We search for the pressure that sets the volume per atom of Si5Sn (Imm2) to 22.997 Å³ within 0.020 Å³. Each run uses GFN1-xTB in tblite 0.8.0. Calculations are available only at 0, 0.5, 1 and 1.5 GPa.

Our first run uses 0.5 GPa and returns 23.128 Å³.

The current result is too high. It is known that pressure lowers the volume per atom. This points to 1.5 GPa, which yields 22.873 Å³.

Fitting a straight line to the last two points gives roughly 1.01 GPa. The nearest setting we can use is 1 GPa. It returns 22.998 Å³.

The search is complete after three runs, as this result lies within the tolerance.